# Progress on finding a wanted surface energy among films that contain molybdenum

Our aim is a crystal with a surface energy of 1.482 J/m², within 0.100 J/m², among 9 films that contain molybdenum. We calculate candidates one after the other with r2SCAN+rVV10 in the unnamed code.

Earlier calculations provide the mean nearest-neighbour distance of each candidate, listed below.

<table>
<tr><th>candidate</th><th>crystal structure</th><th>film</th><th>mean nearest-neighbour distance (Å)</th></tr>
<tr><td>ZnMoN2(11-20)</td><td>P6_3/mmc</td><td>7.2 Å</td><td>1.928</td></tr>
<tr><td>NbWMo2(010)</td><td>Cmm2</td><td>9.1 Å</td><td>2.693</td></tr>
<tr><td>ZnMoO4(001)</td><td>P2/c</td><td>9.7 Å</td><td>1.814</td></tr>
<tr><td>Ti3Al2Mo(10-10)</td><td>P-3m1</td><td>11.6 Å</td><td>2.668</td></tr>
<tr><td>BaMoO4(001)</td><td>I4_1/a</td><td>6.3 Å</td><td>1.923</td></tr>
<tr><td>WMoN2(11-20)</td><td>P3m1</td><td>4.4 Å</td><td>1.960</td></tr>
<tr><td>InMoO4(010)</td><td>Cmmm</td><td>6.8 Å</td><td>1.985</td></tr>
<tr><td>MoPbO4(001)</td><td>I4_1/a</td><td>12.3 Å</td><td>1.893</td></tr>
<tr><td>MoGeO2(11-20)</td><td>R-3m</td><td>4.2 Å</td><td>2.047</td></tr>
</table>

The search relies on earlier results for films that contain molybdenum, in which a larger mean nearest-neighbour distance mostly comes with a higher surface energy.

The first candidate is Ti3Al2Mo(10-10), and its surface energy comes out at 2.632 J/m².

Too high. We therefore turn to MoGeO2(11-20), whose mean nearest-neighbour distance is smaller at 2.047 Å, and obtain 1.494 J/m².

This crystal is the one the search looks for, so it ends here.